**InCuO2 (P6_3/mmc): adjusting strain along [0001] under uniaxial stress to obtain a required maximum zone-centre phonon frequency without LO shift**

For InCuO2 (P6_3/mmc), the question is which strain along [0001] under uniaxial stress yields a maximum zone-centre phonon frequency without LO shift of 690.6 cm⁻¹, within 2.0 cm⁻¹. The answer is sought through PET-OMAD-S calculations performed with UPET. Only the settings 0, +1, +2 and +3 % are accessible to the calculations.

The first run, at +2 %, gives 673.4 cm⁻¹.

The first value lies below the target. To determine which way to proceed, a second calculation is made at 0 %, giving 705.5 cm⁻¹.

On a linear estimate from the last two runs, about +0.9 % is required. The run at +1 %, closest to this, gives 689.5 cm⁻¹.

The value is sufficiently close to the target of 690.6 cm⁻¹, and the search is complete after three runs.